Search across crystals that contain sulfur for a given formation energy

This workflow searches 8 crystals that contain sulfur for a formation energy of -0.842 eV/atom, accepting results within 0.010 eV/atom. Each candidate is calculated in turn with PBEsol in CP2K 2026.2.

The candidates and their volume per atom, as found in earlier calculations, are as follows.

| candidate | volume per atom (Å³) |
|---|---|
| GeSnS2 (P4/mmm) | 22.1 |
| CdS (P6_3mc) | 25.1 |
| Sn2SeS (P4/mmm) | 26.2 |
| ZnS (P6_3mc) | 19.4 |
| HgS (P6_3mc) | 25.8 |
| TiSnS4 (Pc) | 19.5 |
| Zn7CdTe2S6 (P3m1) | 22.2 |
| Pt2Pb3SeS4 (Cm) | 22.6 |

The choice of candidate is guided by earlier results for crystals that contain sulfur: in these, the volume per atom and formation energy mostly rise together, so a larger volume per atom points to a higher formation energy. First, CdS is calculated, giving -0.677 eV/atom. Since the value is too high, Zn7CdTe2S6 is tried next because of its smaller volume per atom of 22.2 Å³. Its result is -0.642 eV/atom. This goes against expectation: Zn7CdTe2S6 brings the value further from the target, so factors other than the volume per atom play a part. The search proceeds. As the value exceeds the target, a crystal with a smaller volume per atom is chosen next. This is TiSnS4, at 19.5 Å³, and the result is -0.723 eV/atom. The result lies above the target. We therefore move to a smaller volume per atom and try ZnS (19.4 Å³), which gives -0.849 eV/atom. This is the crystal the search was looking for, so it ends here.